Among 14 crystals that contain platinum, which one reaches a mean nearest-neighbour distance of 2.74 Å within 0.03 Å? The mean nearest-neighbour distance is calculated for a single candidate at a time, using PBEsol in Quantum ESPRESSO. The mean atomic mass needs no new calculation. The values for all candidates are these:

| candidate | mean atomic mass (u) |
|---|---|
| La2PtSiO6 (R-3) | 59.70 |
| PdPt3 (Cu3Au type) | 172.91 |
| PtSi4 (Ccce) | 61.48 |
| VNiPt (P4/nmm) | 101.57 |
| CdPtF6 (R-3) | 52.68 |
| Al4NiPt2Rh (Cmmm) | 82.46 |
| PdPtTe2 (Pmmm) | 139.18 |
| Co3PtSi8 (Pmmm) | 49.71 |
| AgPtMo6 (Pm-3) | 109.83 |
| MgGaAgPt (F-43m) | 99.24 |
| Ti2ZnPt (P4/mmm) | 89.05 |
| Hg2PdPt3Te6 (P-3m1) | 154.87 |
| CoNiPtSi6 (Imm2) | 53.47 |
| Hf3Pt (P6_3/mmc) | 182.64 |

To choose the next candidate, we rely on a trend seen in earlier results for crystals that contain platinum: a higher mean atomic mass mostly comes with a larger mean nearest-neighbour distance.

For the first candidate, Co3PtSi8, the calculation gives 2.31 Å. Too low, so we move to a higher mean atomic mass and try AgPtMo6 (109.83 u). Its result is 2.55 Å. From the last two results, a straight line reaches the target at a mean atomic mass of about 157.43 u. We take Hg2PdPt3Te6 (154.87 u), the nearest remaining candidate, and get 2.67 Å. Going by a linear estimate through the last two results, the target lies at a mean atomic mass near 181.14 u. Among the remaining crystals, Hf3Pt is closest with 182.64 u, and it gives 2.89 Å. A straight line through the last two results puts the target at a mean atomic mass of about 163.71 u. Of the candidates left, PdPt3 comes nearest (172.91 u), and it gives 2.76 Å. Its value matches the target of 2.74 Å within the tolerance, so this is the crystal the search was meant to find.